**Value of share of Ag replaced by Cd giving a required lattice parameter b for AlCu3Ag4 (Pmm2)**

Runs with PBEsol in VASP determine at which share of Ag replaced by Cd the lattice parameter b of AlCu3Ag4 (Pmm2) comes to 8.8149 Å, within 0.0010 Å. The settings open to calculation are 0, 6.25, 12.5 and 25 %, and no others.

A first run at 0 % yields 8.7704 Å. Run one, at the limit of the range, gave too low a value, which leaves the settings on one side. Of these, 12.5 % is next and yields 8.8152 Å. Result at 12.5 %: 8.8152 Å. This meets the target of 8.8149 Å.